Among 10 crystals that contain arsenic, we look for an effective hole mass of 0.39 mₑ. A deviation of up to 0.03 mₑ is accepted. Candidates are calculated one by one with r2SCAN, using VASP. The atomic positions and cells were first relaxed with PBE. From earlier calculations, the minimum direct gap of each candidate is known:

```
candidate          minimum direct gap (eV)
AlIn3As4 (P-43m)                      0.47
Al3In3AsP5 (Pmm2)                     1.71
CeAg2As2 (P-3m1)                      0.53
Al2AsP (Pm)                           1.75
AlBSbAs (R3m)                         1.32
Al3SbAs2 (I-4m2)                      1.54
Ga3AlAs4 (Amm2)                       0.84
Al3Sb2As (P3m1)                       0.74
Al5AsP4 (R3m)                         2.69
Sc2AsPO8 (I-4m2)                      4.46
```

In crystals that contain arsenic, minimum direct gap and effective hole mass mostly rise together: a larger minimum direct gap goes with a larger effective hole mass. Earlier results show this, and we use it here. We calculate Al3SbAs2 first. It gives 0.23 mₑ. Below the target. Next candidate: Al2AsP, with a larger minimum direct gap of 1.75 eV. Result: 0.31 mₑ. This is too low. So the next crystal should have a larger minimum direct gap. We take Al5AsP4, with minimum direct gap 2.69 eV. It gives 0.39 mₑ. The result is within the tolerance of the target. We have found the crystal.